## Finding a target longitudinal speed of sound within crystals that contain tin

Using SevenNet-0 in SevenNet, we calculate the longitudinal speed of sound of 14 crystals that contain tin one by one until a value of 3.0 km/s, within 0.2 km/s, is found. The volume per atom of each candidate is known from earlier calculations and is listed in the following table.

<table>
<tr><th>candidate</th><th>structure</th><th>volume per atom (Å³)</th></tr>
<tr><td>HfZn2SnO6</td><td>R3</td><td>11.799</td></tr>
<tr><td>CaCuAuSn2</td><td>P-1</td><td>23.275</td></tr>
<tr><td>SnO2</td><td>rutile</td><td>12.598</td></tr>
<tr><td>ThSn2O6</td><td>P-31m</td><td>14.294</td></tr>
<tr><td>SnSiO4</td><td>Pc</td><td>18.517</td></tr>
<tr><td>SnPb2O6</td><td>C2/m</td><td>13.608</td></tr>
<tr><td>Ge2SnO6</td><td>C2</td><td>15.583</td></tr>
<tr><td>Al2GeSnO6</td><td>R3</td><td>10.495</td></tr>
<tr><td>SnPb3Te4</td><td>P4/mmm</td><td>34.811</td></tr>
<tr><td>HfSiGeSnO8</td><td>I-4m2</td><td>11.506</td></tr>
<tr><td>Si3Ge2SnN8</td><td>Pm</td><td>12.297</td></tr>
<tr><td>Si9Sn</td><td>I-4</td><td>21.476</td></tr>
<tr><td>Ca6GeSnO2</td><td>Fm-3m</td><td>22.004</td></tr>
<tr><td>BaSnSO2</td><td>P4/mmm</td><td>18.395</td></tr>
</table>

In crystals that contain tin, as earlier results show, those with a larger volume per atom mostly have a lower longitudinal speed of sound. The search is directed accordingly.

For Ca6GeSnO2, the first candidate, the longitudinal speed of sound comes out as 5.3 km/s.

The value exceeds the target, so we turn to a larger volume per atom and calculate SnPb3Te4 (34.811 Å³), which yields 3.0 km/s.

This crystal is therefore the one that was sought, and the search ends after two runs.